The density of MgB2 (P6/mmm) is to reach 2.699 g/cm³ within 0.008 g/cm³. The pressure needed is found by calculations with PBE in CP2K. Of all settings, only 0, 3, 6 and 9 GPa can be used for runs.

At 0 GPa the value is 2.597 g/cm³. The result is too low, and pressure raises the density. The search therefore continues with 3 GPa, giving 2.652 g/cm³. A straight line through the last two results points to about 5.6 GPa. The nearest setting, 6 GPa, gives 2.704 g/cm³. That matches 2.699 g/cm³ within tolerance, and the search stops here, after three runs.